The question: which of 11 crystals that contain selenium has a Debye temperature of 189 K, within 2 K? The Debye temperature is calculated with PBEsol+D3 in SIESTA, one candidate at a time.

Previous calculations already give one property for each candidate. That property is the mean nearest-neighbour distance. The table shows it.

| candidate | structure | mean nearest-neighbour distance (Å) |
|---|---|---|
| GaTlSe2 | I4/mcm | 2.64 |
| Zn4TeSe3 | P-43m | 2.47 |
| Zn3Te2Se | P3m1 | 2.53 |
| AlGaTl2Se4 | I-42m | 2.63 |
| ZnCdSe2 | P3m1 | 2.50 |
| MgZnSe2 | P3m1 | 2.48 |
| Mg2TeSe | Pmn2_1 | 2.62 |
| ZnCdSe2 | R3m | 2.49 |
| CdCu2SiSe2S2 | Fmm2 | 2.27 |
| MgCd3Se2S2 | P3m1 | 2.51 |
| MgGaInSe4 | R3m | 2.53 |

For crystals that contain selenium, mean nearest-neighbour distance and Debye temperature tend to move in opposite directions. A larger mean nearest-neighbour distance mostly means a lower Debye temperature. This trend steers the search.

The first candidate is Zn4TeSe3. Its Debye temperature comes out as 235 K. Too high. The next choice is GaTlSe2, whose mean nearest-neighbour distance is larger, at 2.64 Å. Its result is 189 K. That crystal meets the target of 189 K. The search ends after two runs.